At which strain along [11-20] under uniaxial stress does the band gap of CuCSN (P6_3mc) reach 2.10 eV, within 0.01 eV? Calculations with LDA in SIESTA answer this. Structure relaxation was done separately, with HSE06. Calculations can be run at -4.5, -3, -1.5 and 0 % and at no other settings.

The first run, at -3 %, gives 2.14 eV. The value is too high. With only one run the direction is unknown, so the next run probes -4.5 % and gives 2.10 eV. With this result inside the tolerance, the search for 2.10 eV is complete.